In this part we want to find the thickness of a film with (10-10) faces at which the electron affinity of AlN (wurtzite) reaches 2.638 eV, within 0.009 eV. To answer this we ran calculations with r2SCAN in VASP. Our choice was restricted to the settings we could actually run, which were 8.1, 10.8, 13.5 and 16.2 Å.

The run at 13.5 Å comes out at 2.586 eV. The result is too low. With only one point the direction is unclear, so we checked 8.1 Å as well: 2.734 eV. The target lies between the results at 8.1 Å and 13.5 Å, so we tried 10.8 Å, which lies between them. It gives 2.643 eV. This meets the target of 2.638 eV within the tolerance, which ends the search.